At which biaxial strain in the (001) plane does the density of Ga2AsP (P-4m2) reach 4.43 g/cm³, to within 0.01 g/cm³? We answer this with PBE calculations in Quantum ESPRESSO. We can run the calculations at 0, +1, +2 and +3 %, and at no other settings.

The first run, at 0 %, gives 4.58 g/cm³. Our value is too high. It is known that stretching a crystal usually lowers its density. Following that, we try +1 % and obtain 4.52 g/cm³. The last step went the right way but not far enough, so we go further, to +2 %. It gives 4.47 g/cm³. A straight line through the last two runs reaches the target at about +2.8 %. The nearest available setting is +3 %, which gives 4.43 g/cm³. This is within the tolerance, so the search ends here.

The runs described above are listed here in the sequence in which they were done.

```
strain (%)  density (g/cm³)
0                      4.58
1                      4.52
2                      4.47
3                      4.43
```